**Which of the crystals that contain iron has the wanted maximum zone-centre phonon frequency without LO shift**

To find a crystal with a maximum zone-centre phonon frequency without LO shift of 365.04 cm⁻¹, within 7.00 cm⁻¹, among 12 crystals that contain iron, we calculate the maximum zone-centre phonon frequency without LO shift of the candidates one by one, with MACE-MPA-0 in MACE 0.3.16. Earlier calculations give the mean nearest-neighbour distance of each candidate, as listed below.

```
candidate	mean nearest-neighbour distance (Å)
Fe2PtSn (F-43m)	2.70
InFe2Co4Si (R-3m)	2.38
FePd2Pt3 (Pmmm)	2.73
MnFe4Co3 (Cmm2)	2.44
FeNi2Pd (R3m)	2.54
La2TiFeSe6 (Fm-3m)	2.59
FeNi3 (Cu3Au type)	2.51
FeCoP (Amm2)	2.21
La2FeSnS6 (Fm-3m)	2.53
Fe2Co3Ni2Pd (Pmm2)	2.52
Fe3Co2Ni (P-3m1)	2.47
Fe3Co5 (Pmm2)	2.44
```

In earlier results for crystals that contain iron, the mean nearest-neighbour distance and the maximum zone-centre phonon frequency without LO shift mostly move in opposite directions: a larger mean nearest-neighbour distance tends to come with a lower maximum zone-centre phonon frequency without LO shift. This informs which candidate we take. First we calculate Fe2Co3Ni2Pd and obtain 234.64 cm⁻¹. Too low. The next candidate, InFe2Co4Si, has a smaller mean nearest-neighbour distance of 2.38 Å and gives 364.11 cm⁻¹. This is the crystal we were looking for, and the search ends here.